Search over biaxial strain in the (001) plane for a target basal-plane lattice thermal conductivity at 300 K of GeO2 (rutile)

The task is to find the biaxial strain in the (001) plane at which GeO2 (rutile) has a basal-plane lattice thermal conductivity at 300 K of 33 W/(m K), within 1 W/(m K). The calculations use PET-OMat-S in UPET. Results can be obtained at -1.2, 0, +1.2 and +2.4 % only.

The first run is at 0 % and gives 27 W/(m K). The result is too low, and one run cannot show the direction. So the next run is at -1.2 %, which gives 33 W/(m K). This matches the target of 33 W/(m K) within the tolerance. The search stops here.